On the heat capacity at 300 K of crystals of space group Pm-3m and the search for a target value

Among 12 crystals of space group Pm-3m, we seek one with a heat capacity at 300 K of 26.34 J/(K·mol of atoms) within 0.30 J/(K·mol of atoms). The heat capacity at 300 K is calculated for one candidate at a time with PBEsol in Quantum ESPRESSO.

Previously calculated values of the volume per atom are available for all candidates and are reported in the table that follows.

```json
[
  {"candidate": "ZrTi3N4", "volume per atom (Å³)": 10.0},
  {"candidate": "CdPb3F8", "volume per atom (Å³)": 15.9},
  {"candidate": "YTi3N4", "volume per atom (Å³)": 10.6},
  {"candidate": "Rb4Br3Cl", "volume per atom (Å³)": 38.9},
  {"candidate": "Sc4Sb3P", "volume per atom (Å³)": 22.9},
  {"candidate": "Sr3SbN", "volume per atom (Å³)": 27.0},
  {"candidate": "KNa3I4", "volume per atom (Å³)": 35.7},
  {"candidate": "SrPb3S4", "volume per atom (Å³)": 25.8},
  {"candidate": "Hf4C3N", "volume per atom (Å³)": 12.0},
  {"candidate": "Sc4Se3S", "volume per atom (Å³)": 19.0},
  {"candidate": "ZrIn3N4", "volume per atom (Å³)": 12.7},
  {"candidate": "Sr4TeS3", "volume per atom (Å³)": 29.2}
]
```

Earlier results for crystals of space group Pm-3m show that those with a larger volume per atom mostly also have a higher heat capacity at 300 K. This tendency guides the choice of candidates.

For the first candidate, ZrTi3N4, the calculation yields 19.37 J/(K·mol of atoms).

With the result too low, Rb4Br3Cl is selected for its larger volume per atom (38.9 Å³). Its calculated value is 26.14 J/(K·mol of atoms).

After two runs, Rb4Br3Cl is found to meet the target, with 26.14 J/(K·mol of atoms).